This search looks for the biaxial strain in the (001) plane that brings the maximum zone-centre phonon frequency without LO shift of ScAlGaN3 (Imm2) to 612.10 cm⁻¹, with a tolerance of 2.00 cm⁻¹, using PBE calculations run in VASP. Only the settings -1, 0, +1 and +2 % were available for the runs.

The first run, at 0 %, gives 616.58 cm⁻¹. The value is above the target. Since one run alone does not indicate the direction, we try +2 %, which gives 599.72 cm⁻¹. A straight line through the last two runs reaches the target at about +0.5 %. The nearest available setting is +1 %, which gives 608.11 cm⁻¹. The target of 612.10 cm⁻¹ lies between the results for 0 % and +1 %. These are neighbouring settings, and neither is within the tolerance, so the search stops without a match. Of the two, +1 % is closer, at 608.11 cm⁻¹. Drawing a straight line between the results, the target would be reached at about +0.5 %.